**A crystal with a chosen ionisation energy among films that contain oxygen**

The question was which of 9 films that contain oxygen comes to an ionisation energy of 5.998 eV, within 0.100 eV. I calculated the ionisation energy one candidate at a time with HSE06 in the unnamed code. From earlier calculations, the mean nearest-neighbour distance of each candidate is already known, as the table below shows.

```
candidate          crystal structure    film  mean nearest-neighbour distance (Å)
GaBiO3(001)                     Pcca  19.8 Å                                 1.90
MgNiO3(0001)                     R-3   9.0 Å                                 1.86
Pb3O4(100)                      Pbam   6.8 Å                                 2.19
TeO2(100)                 P2_12_12_1   4.3 Å                                 1.88
ZrO2(110)                     P2_1/c   3.6 Å                                 1.98
K2Ge2Pb2O7(10-10)                P-3  15.0 Å                                 1.96
GeO2(10-11)                   P3_121  10.3 Å                                 1.70
Bi2SO2(100)                     Pnnm   3.8 Å                                 2.23
Ba3ZnN2O(110)                 P4/mmm  14.4 Å                                 2.27
```

Since earlier results for films that contain oxygen show that a larger mean nearest-neighbour distance mostly comes with a lower ionisation energy, I let this guide the choice.

My first choice was GaBiO3(001), and its ionisation energy turned out to be 5.424 eV.

Since the result was below the target, I moved to MgNiO3(0001), with a smaller mean nearest-neighbour distance of 1.86 Å, and got 9.045 eV.

On a straight line through the previous two points the target falls at a mean nearest-neighbour distance of about 1.89 Å. Taking the nearest candidate left, TeO2(100) (1.88 Å), gave 6.857 eV.

We have now finished three runs without finding a suitable crystal. Taken together, the search rule and the results suggest a mean nearest-neighbour distance somewhere between 1.88 Å and 1.90 Å, with 5.998 eV as the value we were after, but there is no candidate left to try in that range. For reference, the closest value came from GaBiO3(001), which gave 5.424 eV.